The question is which of 13 films with (001) faces reaches an ionisation energy of 5.54 eV, with a tolerance of 0.10 eV. Candidates are calculated individually with r2SCAN+rVV10 in VASP 6.6.1. The crystal structures were relaxed with PBEsol before these calculations.

For each candidate, the band gap from earlier calculations is given below.

\begin{tabular}{lrrr}
\hline
candidate & crystal structure & film & band gap (eV) \\
\hline
PbGeO3(001) & C2/m & 20.1 Å & 1.5 \\
LaTaO4(001) & P2\_1/c & 11.5 Å & 4.3 \\
PbS(001) & rock salt & 17.7 Å & 1.2 \\
BaLaScHfO6(001) & – & 9 Å, Sc at the surface & 4.1 \\
PbSe(001) & rock salt & 9.2 Å & 1.0 \\
KAgCl2(001) & – & 11 Å, K at the surface & 2.1 \\
CsI3(001) & Pnma & 10.1 Å & 2.1 \\
LiAgCl2(001) & – & 11 Å, Li at the surface & 2.6 \\
Ge(001) & diamond & 8.5 Å, H-capped & 1.6 \\
TiGe2O6(001) & C2 & 5.8 Å & 3.0 \\
NaAgCl2(001) & – & 11 Å, Na at the surface & 2.3 \\
RbSO2F(001) & P2\_1/m & 6.8 Å & 4.9 \\
NaLaO2(001) & I4\_1/amd & 14.2 Å & 2.4 \\
\hline
\end{tabular}

To steer the search, the trend from earlier results for films with (001) faces is used. Where the band gap is larger, the ionisation energy is mostly higher as well. The first calculation, for BaLaScHfO6(001), yields an ionisation energy of 6.10 eV. Since the value is above the target, a crystal with a smaller band gap is chosen next. This is TiGe2O6(001) (3.0 eV), which gives 7.49 eV. Contrary to the expected trend, TiGe2O6(001) moved the value away from the target. The band gap is therefore not the only factor, and the search goes on. To bring the value down, PbSe(001) is calculated next, with a smaller band gap of 1.0 eV. It yields 4.54 eV. Fitting a straight line to the last two points gives a target band gap near 1.7 eV. Ge(001), with 1.6 eV, is the nearest candidate left and gives 4.97 eV. On a linear estimate, the target corresponds to a band gap of about 2.4 eV. Among the candidates not yet tried, NaLaO2(001) is closest with 2.4 eV. Its result is 3.35 eV. The result for NaLaO2(001) moved away from the target, against the rule of thumb, so band gap alone does not decide the outcome. The search continues. Since the value is below the target, a crystal with a larger band gap is chosen next. This is LiAgCl2(001) (2.6 eV), which gives 5.50 eV. This crystal is the one that was looked for, and the search ends here.